## Finding a crystal with a given substitution energy among bismuth-doped crystals

We want to find, among 13 bismuth-doped crystals, one with a substitution energy of 1.4 eV, give or take 0.1 eV. Candidates are calculated one after another with PBEsol in VASP. The distance to the site's neighbours of each candidate is already known from earlier calculations and is listed below.

| candidate | crystal structure | defect | mean distance to neighbours (Å) |
|---|---|---|---|
| Al2AsP | R3m | Bi-doped, cell of 52 atoms | 2.638 |
| Zr3Tl | Pm-3n | Bi-doped, cell of 32 atoms | 3.133 |
| AuSb2 | Pa-3 | Bi-doped, cell of 24 atoms | 2.876 |
| Rb2PtCl4 | P4/mmm | Bi-doped, cell of 28 atoms | 2.705 |
| Cd5HgTe3S3 | P3m1 | Bi-doped, cell of 36 atoms | 2.819 |
| PdIrGe | P4/nmm | Bi-doped, cell of 24 atoms | 2.671 |
| Au5Sb | R32 | Bi-doped, cell of 24 atoms | 3.011 |
| Cs4Au7Sn2 | R-3m | Bi-doped, cell of 26 atoms | 2.825 |
| Si9Ge | I-4 | Bi-doped, cell of 40 atoms | 2.652 |
| InAgSeS | R3m | Bi-doped, cell of 28 atoms | 2.921 |
| Zn2SeS | P-4m2 | Bi-doped, −0.8% biaxial strain in the (001) plane, cell of 32 atoms | 2.599 |
| ZnCdO2 | P3m1 | Bi-doped, cell of 36 atoms | 2.218 |
| Ba2ZrTiO6 | Fm-3m | Bi-doped, cell of 40 atoms | 2.185 |

Previous results for bismuth-doped crystals point to a trend: a larger distance to the site's neighbours mostly comes with a lower substitution energy. The search follows this trend. For Bi-doped Rb2PtCl4, the first candidate, the calculated substitution energy is -0.5 eV. The result is too low. Choosing a smaller distance to the site's neighbours, we take Bi-doped Zn2SeS, whose distance to the site's neighbours is 2.599 Å, and get 3.2 eV. The linear estimate from the last two results is a distance to the site's neighbours of about 2.651 Å. The closest remaining candidate is Bi-doped Si9Ge, at 2.652 Å, which gives 1.4 eV. That matches the target of 1.4 eV, and the search stops after three runs.